### Screening crystals of three elements for a prescribed maximum zone-centre phonon frequency without LO shift

Among 10 crystals of three elements, we look for one with a maximum zone-centre phonon frequency without LO shift of 566.4 cm⁻¹ within 20.0 cm⁻¹. The maximum zone-centre phonon frequency without LO shift is calculated for one candidate at a time with PET-MAD-S 1.6 in UPET.

The table below gives the bulk modulus of each candidate. All values come from earlier calculations.

| candidate | structure | bulk modulus (GPa) |
|---|---|---|
| PdMoS4 | Imma | 46.32 |
| TeSO6 | R-3 | 159.84 |
| W2MoN3 | Cm | 321.11 |
| HfSiC2 | Pm | 174.90 |
| Sc5PN4 | I4/m | 159.14 |
| In2CS | R-3m | 104.51 |
| Zn3Te2Se | Imm2 | 50.32 |
| WMoSi4 | Cmme | 196.12 |
| VGaC2 | R3m | 167.66 |
| Si6GeSn3 | R3m | 66.58 |

We rely on a trend found in earlier results for crystals of three elements. A higher bulk modulus there mostly comes with a higher maximum zone-centre phonon frequency without LO shift. This trend informs which candidate to try.

For In2CS, the first candidate, the maximum zone-centre phonon frequency without LO shift is 413.4 cm⁻¹. Too low a result calls for a higher bulk modulus. The candidate Sc5PN4, at 159.14 GPa, gives 562.4 cm⁻¹. The crystal therefore meets the target. No further candidates were examined.